**Adjusting the strain along [1-100] under uniaxial stress to reach a wanted volume per atom in CoPtO2 (R-3m)**

We want the strain along [1-100] under uniaxial stress at which CoPtO2 (R-3m) has a volume per atom of 10.13 Å³. A deviation of up to 0.01 Å³ is acceptable. The calculations use r2SCAN in the unnamed plane-wave code. The allowed settings are -3, -2, -1 and 0 %, and no others.

The first run is at 0 %. It gives 10.23 Å³. We have a value that is too high. It is known that stretching a crystal usually gives it more volume. That points the search toward -2 %. With -2 % we obtain 10.13 Å³. The value matches the target within the tolerance. The search is complete after two runs.